Target effective electron mass within crystals that contain arsenic

Which of these 14 crystals that contain arsenic has an effective electron mass of 0.104 mₑ, give or take 0.010 mₑ? We work through them one by one with PBEsol runs in VASP. From earlier calculations we already know the band gap for every candidate. Here they are:

```
candidate              band gap (eV)
Al6Ga4In2As3P9 (P1)            1.241
Ga2In2AsP3 (Amm2)              0.564
BaCdAsF (P4/nmm)               0.891
Al2In2Sb3As (Pmm2)             0.324
AlGa4As4P (R3m)                0.797
Ba2BiAsO6 (Fm-3m)              1.501
Al2GaInAs2P2 (Cm)              0.837
TiCoAs (half-Heusler)          1.350
Sr2ZnAsP (Cmc2_1)              0.527
ZnAl4As4S (R3m)                1.279
AlGa2Cd3As3Se3 (Cm)            0.471
Al8Sb6AsP (Amm2)               0.635
Ga3As2P (Cc)                   0.873
MgCdAs2O7 (C2)                 2.227
```

Earlier work on crystals that contain arsenic suggests a rule of thumb: where the band gap is larger, the effective electron mass is mostly larger too. We follow it here.

First candidate: TiCoAs, with an effective electron mass of 2.746 mₑ. Too high, so we chose AlGa2Cd3As3Se3, with a smaller band gap of 0.471 eV. It gives 0.041 mₑ. From a straight line through the last two results, we'd want a band gap near 0.491 eV. Sr2ZnAsP comes nearest (0.527 eV) and gives 0.142 mₑ. Stopping the search for now, with the target of 0.104 mₑ not reached. Based on the rule behind the search and the results in hand, the crystal would need a band gap in the range 0.471 eV to 0.527 eV, and none of the remaining candidates is in that range. The closest value came from Sr2ZnAsP: 0.142 mₑ.